The task was to identify which of 16 crystals that contain yttrium has a Debye temperature of 329.5 K within 20.0 K. The Debye temperature was computed successively for individual candidates with PET-OMat-S in UPET. As a starting point, the table below lists the volume per atom of each candidate as obtained in earlier calculations.

| candidate | structure | volume per atom (Å³) |
|---|---|---|
| YGa9In2N12 | P1 | 12.948 |
| YSc4N5 | C2/m | 12.189 |
| YZnSi | P-62m | 19.290 |
| Y3Al4N7 | C2/m | 11.569 |
| YScInN3 | P-3m1 | 13.073 |
| YZnFeO4 | R3m | 12.898 |
| YScAlN3 | P3m1 | 11.534 |
| Na3YMgSe4 | P-43m | 29.369 |
| Y2Sc2AlInN6 | Cm | 12.454 |
| Y2ScN3 | Immm | 13.693 |
| HoY3N4 | Pm-3m | 14.678 |
| YHg | R-3m | 28.101 |
| Y3Sc2Al2N7 | R3m | 11.986 |
| YMnGa | P4/nmm | 19.774 |
| YAl8Co4 | I4/mmm | 14.260 |
| YS2 | C2/m | 23.073 |

The choice of candidates was guided by earlier results for crystals that contain yttrium, in which a larger volume per atom mostly goes with a lower Debye temperature.

The first candidate, YScAlN3, gives a Debye temperature of 682.5 K. With the value above the target, the search moved to YS2, a crystal with a larger volume per atom (23.073 Å³), which gives 328.0 K. This crystal thus satisfies the target of 329.5 K within the tolerance and is the one sought.